### Data for crystals that contain aluminium: locating a given bulk modulus

Calculations with PET-OMat-S in UPET 0.3.1 are used to find, among 12 crystals that contain aluminium, one whose bulk modulus is 189.81 GPa within 6.00 GPa. Candidates are taken one at a time.

Earlier calculations provide the volume per atom of every candidate, as listed in the following table.

```json
[
  {"candidate": "LiAlGe", "structure": "P4/nmm", "volume per atom (Å³)": 18.415},
  {"candidate": "HfAlB4", "structure": "Pmmm", "volume per atom (Å³)": 9.286},
  {"candidate": "AlInP2", "structure": "R3m", "volume per atom (Å³)": 23.500},
  {"candidate": "Al3In9S14", "structure": "Pm", "volume per atom (Å³)": 22.719},
  {"candidate": "YAlGa2N4", "structure": "P-42m", "volume per atom (Å³)": 13.020},
  {"candidate": "AlInAuAs3", "structure": "Cm", "volume per atom (Å³)": 25.988},
  {"candidate": "AlGaInSb3", "structure": "Cm", "volume per atom (Å³)": 32.118},
  {"candidate": "AlNi", "structure": "P4/mmm", "volume per atom (Å³)": 12.016},
  {"candidate": "AlIn2Sb3", "structure": "I-4m2", "volume per atom (Å³)": 34.280},
  {"candidate": "Ba4Y2ScAlSe10", "structure": "Cm", "volume per atom (Å³)": 30.502},
  {"candidate": "Zn2Al8NiCu", "structure": "P422", "volume per atom (Å³)": 15.292},
  {"candidate": "Al3SbAs2", "structure": "Imm2", "volume per atom (Å³)": 25.613}
]
```

For crystals that contain aluminium, previous results indicate that the volume per atom and the bulk modulus tend to move in opposite directions, a larger volume per atom mostly accompanying a lower bulk modulus. The next candidate is chosen with this in mind. For Al3SbAs2, the first candidate, the bulk modulus comes out at 60.25 GPa. The result is below the target, which points to a crystal with a smaller volume per atom. HfAlB4, whose volume per atom is 9.286 Å³, gives 199.44 GPa. The last two results, taken on a straight line, point to a volume per atom of about 10.416 Å³. Of those still untried, AlNi (12.016 Å³) lies closest, and it gives 157.66 GPa. Summary of the unsuccessful search: according to the rule used and the results to date, the required volume per atom lies between 9.286 Å³ and 12.016 Å³. No candidate left untried falls in that range. Closest value: 199.44 GPa, obtained for HfAlB4.